**A hunt through crystals that contain cadmium for a target band gap**

Among 8 crystals that contain cadmium, we calculate the band gap of one candidate at a time with PBEsol+D3(BJ) in Quantum ESPRESSO, looking for one within 0.1 eV of 2.8 eV. For the geometry, an earlier relaxation with PBE+D3(BJ) was used. To guide the search, the mean atomic mass of each candidate is listed below:

```
candidate	mean atomic mass (u)
CdH2O2 (P-3m1)	29.28
CdCl2 (P-4m2)	61.10
CdHgAsCl (P3m1)	105.84
CdCl2 (CdI2 type)	61.10
CdCl2 (fluorite)	61.10
CdHgAsI (P3m1)	128.71
CdCl2 (R-3m)	61.10
ZnCdCl4 (C2/m)	53.27
```

Earlier results for crystals that contain cadmium offer a useful guide: those with a higher mean atomic mass mostly have a smaller band gap.

Our first calculation, for CdHgAsCl, gives 0.0 eV. The value lies below the target. A crystal with a lower mean atomic mass should help, so ZnCdCl4 (53.27 u) is next, giving 3.5 eV. That is too high, so the next pick has a higher mean atomic mass: CdCl2 (P-4m2), at 61.10 u. It gives 2.8 eV. This is the crystal we were looking for.